### The maximum zone-centre phonon frequency without LO shift of crystals that contain cadmium and a search for a target value

We search 12 crystals that contain cadmium for one with a maximum zone-centre phonon frequency without LO shift of 703 cm⁻¹. A deviation of up to 10 cm⁻¹ is accepted. Each candidate is calculated in turn with MACE-MPA-0 in MACE 0.3.16.

Earlier calculations give the bulk modulus of each candidate. The table lists them.

```json
[
  {"candidate": "MgZn2Cd3O6", "structure": "P31m", "bulk modulus (GPa)": 101},
  {"candidate": "Mg3Cd3SeS5", "structure": "P3m1", "bulk modulus (GPa)": 52},
  {"candidate": "MgZn2CdS4", "structure": "Cm", "bulk modulus (GPa)": 61},
  {"candidate": "Mg2ZnCdO4", "structure": "P4mm", "bulk modulus (GPa)": 120},
  {"candidate": "Eu3CdO4", "structure": "Pm-3m", "bulk modulus (GPa)": 96},
  {"candidate": "Zn6CdO7", "structure": "Imm2", "bulk modulus (GPa)": 120},
  {"candidate": "Cd2Ag3BiO6", "structure": "C2/m", "bulk modulus (GPa)": 83},
  {"candidate": "MgGa4CdO8", "structure": "F-43m", "bulk modulus (GPa)": 155},
  {"candidate": "Zn2CdCoO4", "structure": "Pm", "bulk modulus (GPa)": 115},
  {"candidate": "ZnCdRh4O8", "structure": "F-43m", "bulk modulus (GPa)": 162},
  {"candidate": "Mg2ZnCdO4", "structure": "R-3m", "bulk modulus (GPa)": 146},
  {"candidate": "Zn2CdTe2S", "structure": "Cm", "bulk modulus (GPa)": 45}
]
```

For crystals that contain cadmium, earlier results link bulk modulus and maximum zone-centre phonon frequency without LO shift. When the bulk modulus is higher, the maximum zone-centre phonon frequency without LO shift is mostly higher as well. This guides the search.

The search begins with MgZn2Cd3O6, which gives 523 cm⁻¹.

The value lies below the target. So the next candidate should have a higher bulk modulus. We take MgGa4CdO8, whose bulk modulus is 155 GPa. The result is 701 cm⁻¹.

The value meets the target of 703 cm⁻¹. The search ends with this crystal.